### On the share of Ni replaced by Cu required for a prescribed density of LaNi5 (P6/mmm)

For LaNi5 (P6/mmm), the share of Ni replaced by Cu is sought that yields a density of 8.718 g/cm³, with a tolerance of 0.020 g/cm³. Answers are obtained from PBEsol calculations carried out with GPAW. Runs could be performed exclusively at 0, 40, 60, 80 and 100 %, and no intermediate settings were considered.

An initial calculation at 80 % yields 8.406 g/cm³. The value lies below the target. To establish the direction of change, a second run at 60 % is made, giving 8.512 g/cm³. A straight line through the last two runs reaches the target at approximately 21 %. The nearest available setting, 40 %, gives 8.597 g/cm³. The straight line through the preceding two runs meets the target at roughly 12 %. At the nearest available setting, 0 %, the result is 8.725 g/cm³. This falls within the tolerance, and the search is accordingly concluded.